Calculations with MACE-MPA-0 in MACE were run to find the biaxial strain in the (100) plane that brings the density of Ta2NbMoC4 (C2/m) to 11.161 g/cm³, within 0.020 g/cm³. Calculations can only be run at -1.5, -0.75, 0, +0.75 and +1.5 %.

The search begins at +1.5 %, which gives 10.965 g/cm³. It is known that stretching a crystal usually lowers its density. As the current value is too low, the next setting is 0 %, and it gives 11.154 g/cm³. The target of 11.161 g/cm³ is met within the tolerance, and no further runs are needed.